This section asks which biaxial strain in the (0001) plane gives Al2AsP (P3m1) a minimum direct gap of 2.6 eV, within 0.1 eV. Each run is a GLLB-SC calculation in GPAW. The crystal structures had been relaxed beforehand with PBEsol. Runs are only possible at the following settings: 0, +1.2, +2.4 and +3.6 %.

At +1.2 %, the starting point, the result is 3.2 eV.

The value is above the target. One run alone cannot tell us the direction, so we try +2.4 % next and obtain 3.0 eV.

Going the right way, but not yet far enough, we take the next run at +3.6 % and obtain 2.6 eV.

This is close enough to the target of 2.6 eV, within the tolerance, and the search ends after three runs.